# Screening crystals that contain zirconium for a target formation energy

Among 13 crystals that contain zirconium, we look for one with a formation energy of -0.58 eV/atom, within 0.06 eV/atom. The formation energy is calculated with PET-MAD-S 1.6 in UPET for one candidate after another.

Earlier calculations have already provided the volume per atom for all candidates. They are collected in the following table.

\begin{tabular}{lrr}
\hline
candidate & structure & volume per atom (Å³) \\
\hline
ZrHf4C5 & C2/m & 12.63 \\
MgZrInRu & P4mm & 19.16 \\
ZrRe2 & P6\_3/mmc & 17.51 \\
ZrTa6C7 & C2/m & 11.36 \\
ZrHf2Ti2N5 & I4/mmm & 11.05 \\
ZrPt3Si3Ge & Pm & 16.12 \\
Zr3HfCN3 & R3m & 12.29 \\
ZrWTe4 & Pc & 27.90 \\
Zr3Si3N8 & R-3m & 11.06 \\
Ba3Mg2Zr3Sb10 & Amm2 & 28.12 \\
ZrSiC2 & Pmc2\_1 & 13.05 \\
ZrTi2VC4 & Pmmm & 10.64 \\
Zr5C2N3 & C2/m & 12.52 \\
\hline
\end{tabular}

We let earlier results for crystals that contain zirconium guide the choice. In those, a larger volume per atom mostly came with a higher formation energy. Starting with ZrHf2Ti2N5, we obtain -1.92 eV/atom. We fall short of the target, so the next candidate is Ba3Mg2Zr3Sb10, with a larger volume per atom of 28.12 Å³. Its result is -0.60 eV/atom. This value is within the tolerance, so this crystal is the one we wanted.